A target band gap among crystals of three elements

The task is to find, among 14 crystals of three elements, one with a band gap of 1.0 eV, give or take 0.1 eV. Each candidate is calculated in turn with LDA in GPAW. Before these calculations, the structures had already been relaxed with r2SCAN.

Before any calculation, the mean atomic mass of every candidate is at hand:

```
candidate   structure  mean atomic mass (u)
GeSnO4             C2                    43
Sc3AlC          Pm-3m                    35
NiRuGe2        Pmn2_1                    76
Al6As5P            Pm                    47
MgZnS2            R3m                    38
Sr2ZnN2        I4/mmm                    54
YVO4           I4_1/a                    34
Ga2BiAs         P-4m2                   106
BaNiCu2           R3m                    81
CsYSe2           R-3m                    95
TiSeS      I2_12_12_1                    53
Zr3AlIn2       P4/mmm                    88
Zn2CdSe3       Cmc2_1                    80
Ti3Ni2Mo       P4/mmm                    59
```

Earlier results for crystals of three elements show a pattern. Those with a higher mean atomic mass mostly have a smaller band gap. That helps steer the search. Starting with NiRuGe2, we get 0.0 eV. The result falls short. We turn to a crystal with a lower mean atomic mass: TiSeS, at 53 u. Its result is 1.0 eV. That result is close enough to the target of 1.0 eV. The search ends with this crystal.